The question here is which biaxial strain in the (0001) plane brings the maximum zone-centre phonon frequency without LO shift of Al2SbAs (R3m) to 335.23 cm⁻¹, within 0.80 cm⁻¹. We answer it with MACE-MPA-0 calculations in MACE. The choice is limited to the settings that can actually be calculated, namely -1.5, -0.75, 0, +0.75 and +1.5 %.

A first calculation at 0 % yields 331.51 cm⁻¹.

Since the result falls short and one run says nothing about the direction, we try -0.75 %, which gives 335.74 cm⁻¹. This is close enough to the target of 335.23 cm⁻¹, and the search stops.